# Matching a target work function within films with (0001) faces that contain aluminium

Which of these 15 films with (0001) faces that contain aluminium reaches a work function of 4.144 eV (within 0.010 eV)? We check one candidate after another with PBEsol calculations in GPAW. For each candidate, the mean nearest-neighbour distance is already known from earlier calculations:

| candidate | crystal structure | film | mean nearest-neighbour distance (Å) |
|---|---|---|---|
| Na3Zr3Al2(0001) | – | 10 Å, Na at the surface | 2.960 |
| Zr3Nb3Al2(0001) | – | 10 Å, Nb at the surface | 2.803 |
| Al3Cu2(0001) | P-3m1 | 15.0 Å | 2.479 |
| AlCu2Sn2(0001) | – | 13 Å, Al at the surface | 2.598 |
| LuAl3(0001) | P6_3/mmc | 9.2 Å | 2.827 |
| Al2Cu2Ir(0001) | – | 10 Å, Ir at the surface | 2.421 |
| Li3Al2(0001) | R-3m | 14.0 Å | 2.689 |
| Ti3Al(0001) | P6_3/mmc | 4.6 Å | 2.635 |
| AlGa3(0001) | – | 12 Å, Al at the surface | 2.623 |
| MgAl2(0001) | – | 7 Å, Al at the surface | 2.960 |
| Zr3Al(0001) | – | 10 Å, Zr at the surface | 2.962 |
| Zr3Hf3Al2(0001) | – | 10 Å, Hf at the surface | 2.969 |
| AlAg(0001) | – | 10 Å, Al at the surface | 2.805 |
| Ta5Al4Ge6(0001) | – | 11 Å, Al at the surface | 2.636 |
| Al(0001) | P6_3/mmc | 16.4 Å | 2.837 |

For films with (0001) faces that contain aluminium, earlier results suggest that the mean nearest-neighbour distance and the work function tend to move in opposite directions: a larger mean nearest-neighbour distance mostly means a smaller work function. That guides which candidate to try.

First up is MgAl2(0001), with a work function of 4.112 eV. Since that falls short, we go for a smaller mean nearest-neighbour distance. Al(0001), with a mean nearest-neighbour distance of 2.837 Å, gives 4.148 eV. So this crystal matches within the tolerance, and the search stops here.